The question here: at what biaxial strain in the (0001) plane does the mean nearest-neighbour distance of AlIn3As3N (P3m1) reach 2.4128 Å, within 0.0010 Å? We answer it with r2SCAN+SOC calculations in the unnamed plane-wave code. In this set of calculations, runs are possible at -1.2, 0, +1.2 and +2.4 % and nowhere in between.

Starting at 0 %, we obtain 2.4032 Å.

We are too low at the moment. Recall that stretching a crystal usually moves its atoms apart. Following that, we try +2.4 % next, which gives 2.4221 Å.

Going by a straight line through the two latest runs, the target sits at about +1.2 %. We run at +1.2 % and obtain 2.4128 Å.

That meets the target, so we stop after three runs.